This search finds the strain along [100] under uniaxial stress for which the uniaxial stress of CuAgHgGeSe4 (Ama2) equals -0.4 GPa within 0.1 GPa. Calculations: PBEsol, VASP. Calculations exist for -2.4, -1.2, +1.2 and +2.4 % and for no other settings.

At -2.4 %, the first run gives -0.8 GPa.

The current value is too low, and more stretching needs more tensile stress. We therefore try -1.2 % and get -0.4 GPa.

The value is close enough. The search ends after two runs.